Searching crystals that contain lutetium for a target band gap

Using optB88-vdW in VASP 6.6.1, we calculate the band gap of 9 crystals that contain lutetium one by one until we find a value within 0.300 eV of 1.782 eV. The mean nearest-neighbour distances of the candidates, known from earlier calculations, are as follows:

```json
[
  {"candidate": "LaLuF6", "structure": "P2/m", "mean nearest-neighbour distance (Å)": 2.260},
  {"candidate": "LuGa3", "structure": "Cu3Au type", "mean nearest-neighbour distance (Å)": 2.978},
  {"candidate": "LuScS2", "structure": "P4/mmm", "mean nearest-neighbour distance (Å)": 2.653},
  {"candidate": "LuYZrTa", "structure": "Pmm2", "mean nearest-neighbour distance (Å)": 3.097},
  {"candidate": "LuTe", "structure": "WC type", "mean nearest-neighbour distance (Å)": 3.057},
  {"candidate": "NaLuS2", "structure": "R-3m", "mean nearest-neighbour distance (Å)": 2.742},
  {"candidate": "LuAgF4", "structure": "R-3m", "mean nearest-neighbour distance (Å)": 2.234},
  {"candidate": "LuYF6", "structure": "P2/m", "mean nearest-neighbour distance (Å)": 2.212},
  {"candidate": "LuTa2InO8", "structure": "P2", "mean nearest-neighbour distance (Å)": 1.980}
]
```

In earlier results for crystals that contain lutetium, candidates with a larger mean nearest-neighbour distance mostly showed a smaller band gap. That trend guides the selection here.

1. We start with LaLuF6. It gives 6.412 eV.
2. That is above the target, so the next candidate should have a larger mean nearest-neighbour distance: LuGa3, whose mean nearest-neighbour distance is 2.978 Å. It gives 0.000 eV.
3. A straight line through the last two results suggests a mean nearest-neighbour distance near 2.778 Å. NaLuS2, at 2.742 Å, is the nearest remaining candidate and yields 2.266 eV.

Based on the results so far and the rule used to guide the search, the crystal we want should have a mean nearest-neighbour distance between 2.742 Å and 2.978 Å. None of the remaining untried candidates falls in that range. The closest result was that of NaLuS2, at 2.266 eV.